## Screening crystals that contain zirconium for a target mean nearest-neighbour distance

We search 11 crystals that contain zirconium for a mean nearest-neighbour distance of 2.421 Å, allowing 0.020 Å. The candidates are calculated one after another with PET-OMAD-S, using UPET 0.3.1.

The following table gives the known mean atomic mass for each candidate.

```
candidate      structure  mean atomic mass (u)
ZrNi2Sn          Heusler                 81.83
ZrVWC2               R3m                 70.01
ZrNb3               Cmmm                 92.49
Zr2VCN2             I4mm                 45.57
ZrTiTa2Si4            Pm                 76.67
La2Zr2O7           Fd-3m                 52.02
ZrCoAs      half-Heusler                 75.03
ZrHfSi2           P2_1/c                 81.47
Zr2SiC              R-3m                 55.64
Zr3HfN4            P-6m2                 63.52
ZrHfS4            P2_1/c                 66.33
```

In crystals that contain zirconium, as earlier results show, the mean nearest-neighbour distance is mostly larger where the mean atomic mass is higher. This points to which candidate to take. The search starts with ZrHfS4, which gives 2.495 Å. The value exceeds the target, which points to a crystal with a lower mean atomic mass. Zr2SiC has 55.64 u, and its calculation gives 2.424 Å. Its value matches the target of 2.421 Å within the tolerance, and the search stops after two runs.